Among 12 crystals that contain lithium, a crystal with a density of 3.04 g/cm³ (tolerance 0.30 g/cm³) is sought. Each candidate is calculated separately with LDA in the unnamed plane-wave code.

The mean atomic mass of each candidate is already known and is listed below.

\begin{tabular}{lrr}
\hline
candidate & structure & mean atomic mass (u) \\
\hline
LiRh & WC type & 54.92 \\
LiPb & CsCl type & 107.07 \\
LiHg & CsCl type & 103.77 \\
Li2O & antifluorite & 9.96 \\
LiNO3 & R-3c & 13.79 \\
Li2Pd & P6/mmm & 40.10 \\
NaLiCl2 & R-3m & 25.21 \\
LiCl & rock salt & 21.20 \\
LiH & rock salt & 3.97 \\
LiGa & Fd-3m & 38.33 \\
LiMg3 & Fm-3m & 19.96 \\
LiF & CsCl type & 12.97 \\
\hline
\end{tabular}

In earlier results for crystals that contain lithium, crystals with a higher mean atomic mass mostly also had a higher density, and this is used to direct the search. Run 1, Li2Pd: 5.17 g/cm³. To lower the result, LiF is chosen, whose mean atomic mass is lower (12.97 u). Its value is 2.87 g/cm³. The value lies within the tolerance around the target of 3.04 g/cm³, so this crystal is the one sought.